The task is to find, among 12 crystals that contain tantalum, one with a formation energy of -2.06 eV/atom to within 0.10 eV/atom. I run r2SCAN+D3(BJ)-ATM in the unnamed code for one candidate after another. For each candidate, the mean nearest-neighbour distance from earlier calculations is:

```
candidate    structure  mean nearest-neighbour distance (Å)
K3Ta2NbSe9      P4/mmm                                2.739
ZrTa3C4          Pm-3m                                2.254
Y2TaNbO8            P1                                2.026
Ba3Ta2O8          R-3m                                2.028
ZrTi2Ta2Si5        R3m                                2.558
K2TaBiO6         Fm-3m                                2.167
TaAsBr8           P2/m                                2.510
Ta5Te2          I4/mmm                                2.874
TaReTeS3          P3m1                                2.478
TaNO            P2_1/c                                2.020
Ba2TaBiO6         C2/m                                2.167
YTaO4             P2_1                                2.034
```

In earlier results for crystals that contain tantalum, the formation energy was mostly higher when the mean nearest-neighbour distance was larger. This guides the search. First I calculate TaAsBr8 and get -0.91 eV/atom. The result is above the target. Next is ZrTa3C4, with a smaller mean nearest-neighbour distance of 2.254 Å, which gives -0.84 eV/atom. The result for ZrTa3C4 moved away from the target, against the rule of thumb, so the mean nearest-neighbour distance is not all that counts. I continue the search. Since the value is too high, the search moves to a smaller mean nearest-neighbour distance. TaNO, with 2.020 Å, gives -2.21 eV/atom. A straight line through the last two results puts the target at a mean nearest-neighbour distance of about 2.046 Å. Of the candidates left, YTaO4 comes nearest, with 2.034 Å, and it gives -3.51 eV/atom. With YTaO4 the result went the wrong way, which shows that the mean nearest-neighbour distance is not the only factor. I carry on. To raise the value, K2TaBiO6 (mean nearest-neighbour distance 2.167 Å, so larger) is tried: -2.12 eV/atom. So the answer is K2TaBiO6, with -2.12 eV/atom, reached after five runs.